In this section, 12 crystals of four elements were searched for one with a minimum direct gap of 1.253 eV to within 0.080 eV. The runs were made one after another with LDA in GPAW. The mean nearest-neighbour distance of each candidate was known from earlier calculations and is listed in the following table.

\begin{tabular}{lr}
\hline
candidate & mean nearest-neighbour distance (Å) \\
\hline
Ba2ZrTiO6 (P4mm) & 2.1194 \\
Al4GeSb2Se (I-42m) & 2.5044 \\
Al3InAs3P (Pm) & 2.4237 \\
Al4Sb2AsP (Pmm2) & 2.4680 \\
GaBiSeO6 (P312) & 1.8857 \\
YTaSi2O8 (I-4m2) & 1.7139 \\
GaCuTeSe (I2\_12\_12\_1) & 2.4275 \\
BeCdTeSe (P3m1) & 2.4311 \\
Ba2TaBiO6 (Fm-3m) & 2.2054 \\
AlBAsN (P3m1) & 1.7785 \\
NbAlPb2O6 (Fm-3m) & 2.0793 \\
Al2InSbP2 (I-4m2) & 2.4513 \\
\hline
\end{tabular}

For crystals of four elements, earlier work had found that the minimum direct gap tended to be smaller when the mean nearest-neighbour distance was larger. This served as a guide in choosing candidates.

The search began with GaBiSeO6, which gave 1.557 eV. The result exceeded the target, and a candidate with a larger mean nearest-neighbour distance was chosen, NbAlPb2O6 at 2.0793 Å. This gave 2.557 eV. Contrary to the rule of thumb, NbAlPb2O6 gave a value further from the target. The mean nearest-neighbour distance was thus not the only factor, and the search continued. As the value was above the target, GaCuTeSe was calculated next, having a larger mean nearest-neighbour distance, 2.4275 Å. It gave 0.155 eV. By a linear estimate through the last two results, the target lay at a mean nearest-neighbour distance of about 2.2683 Å. Of those not yet calculated, Ba2TaBiO6, at 2.2054 Å, came closest. It gave 2.422 eV. As the value was above the target, Al3InAs3P was calculated next, having a larger mean nearest-neighbour distance, 2.4237 Å. It gave 1.224 eV. This result met the target of 1.253 eV within the tolerance, so the crystal sought had been identified after five runs.